### ZnCd2F6 (Immm): finding the pressure that gives the wanted lattice parameter c

The question here is which pressure gives ZnCd2F6 (Immm) a lattice parameter c of 10.651 Å, within 0.010 Å. I calculated it with LDA in CP2K. I have 0, 3, 6 and 12 GPa to choose from when setting up runs, and nothing in between.

I started at 3 GPa, which gives 10.830 Å.

The result so far is too high. Since pressure usually shortens the lattice parameters, I moved to 6 GPa, which gives 10.768 Å.

From a linear estimate over the last two runs, the target should be near 11.7 GPa. The nearest setting I can use is 12 GPa: 10.650 Å.

The target of 10.651 Å is met within the tolerance, and the search stops.

The table below lists every run from this page in the order they were done.

| pressure (GPa) | c (Å) |
|---|---|
| 3 | 10.830 |
| 6 | 10.768 |
| 12 | 10.650 |